**The shear modulus across crystals of space group I4_1/amd and the choice of a candidate**

In this protocol the shear modulus of 10 crystals of space group I4_1/amd is calculated one crystal after the other with PET-OMAD-S in UPET 0.3.1 until one of them reaches 59 GPa within 5 GPa.

The table below gives, for each candidate, the formation energy obtained in earlier calculations.

```
candidate  formation energy (eV/atom)
BaLi4N2                       -0.4565
Sb2Se                         -0.0736
ZrHfN2                        -1.9606
Ge2Sn                          0.0444
P2Se                           0.1447
MoB                           -0.5574
YScN2                         -1.9281
TiNbC2                        -0.8228
HfZnN2                        -1.0554
Ge2C                           0.5496
```

The choice of candidate follows a trend seen in earlier results for crystals of space group I4_1/amd: where the formation energy is higher, the shear modulus is mostly lower.

As the first candidate we take MoB. Its shear modulus comes out at 175 GPa. This is too high, so the next candidate should have a higher formation energy. We choose Ge2C, whose formation energy is 0.5496 eV/atom, and obtain 62 GPa. That agrees with the target of 59 GPa closely enough, so this is the crystal in question, and the search stops.